NaTi2BiO6 (R3): finding the biaxial strain in the (0001) plane that gives the wanted density

For NaTi2BiO6 (R3), which biaxial strain in the (0001) plane gives a density of 5.891 g/cm³? A result within 0.020 g/cm³ counts. We find out with r2SCAN in VASP 6.6.1. Only a fixed set of settings can be run: -2.4, -1.2, 0, +1.2 and +2.4 %.

Our first setting is +2.4 %. It gives 5.784 g/cm³. With the value too low, we look to what we know: stretching a crystal usually lowers its density. This points to 0 %, which gives 5.991 g/cm³. Draw a straight line through the last two results. It hits the target near +1.2 %. We run at +1.2 %, the closest setting we have, and get 5.888 g/cm³. The search ends here, after three runs, since this result meets the target within the tolerance.